To find the share of Pd replaced by Pt that brings the volume per atom of CrPd4 (I4/m) to 14.866 Å³ (tolerance 0.009 Å³), we ran a series of r2SCAN calculations in the unnamed plane-wave code. Within this study, runs can be made at 0, 25, 62.5, 75 and 100 % and at no other setting.

Our initial setting of 62.5 % gives 14.927 Å³. This is too high. Since one run does not show which direction to take, a second run was made at 0 %, giving 14.833 Å³. Linear estimation from the last two results places the target near 22 %, so we ran 25 %, which yields 14.866 Å³. Since this result is within the tolerance, no further runs were needed. In total, the search took three runs.